For AgCNO (Cmcm), the biaxial strain in the (010) plane is sought at which the maximum zone-centre phonon frequency without LO shift equals 2186 cm⁻¹ to within 1 cm⁻¹. Each run uses r2SCAN+D3(BJ) in the unnamed plane-wave code. Calculations are available only at -0.8, 0, +0.8 and +1.6 %.

The first run, at 0 %, gives 2182 cm⁻¹.
This falls short of the target. A second run at +1.6 % is needed to find the direction, and it gives 2174 cm⁻¹.
A linear estimate from the last two runs places the target near -0.80 %. The closest setting that can be run is -0.8 %, and it gives 2186 cm⁻¹.
This meets the target of 2186 cm⁻¹ within the tolerance, and no further runs are needed.